**Finding a crystal with a given minimum direct gap among crystals of space group I4_1/a**

The task is to find, among 9 crystals of space group I4_1/a, a crystal whose minimum direct gap is 5.00 eV. A deviation of 0.20 eV is allowed. The calculations use LDA in Quantum ESPRESSO 7.5, one crystal after another. Each candidate's volume per atom is known from earlier calculations and is shown in the table.

| candidate | volume per atom (Å³) |
|---|---|
| WPbO4 | 14.13 |
| CaAu2Se4 | 22.60 |
| SrAu2Se4 | 24.21 |
| CaWO4 | 12.20 |
| BaWO4 | 15.90 |
| BaAu2Se4 | 26.35 |
| HfSiO4 | 9.42 |
| HfGeO4 | 10.01 |
| SrAu2O4 | 13.39 |

To choose, we look at earlier results for crystals of space group I4_1/a. There, a smaller minimum direct gap mostly goes with a larger volume per atom.

The first candidate is SrAu2O4. Its minimum direct gap comes out as 1.70 eV. This is too low. So we pick a crystal with a smaller volume per atom: HfSiO4, with 9.42 Å³. It gives 5.10 eV. So this is the crystal we wanted. The search took two runs.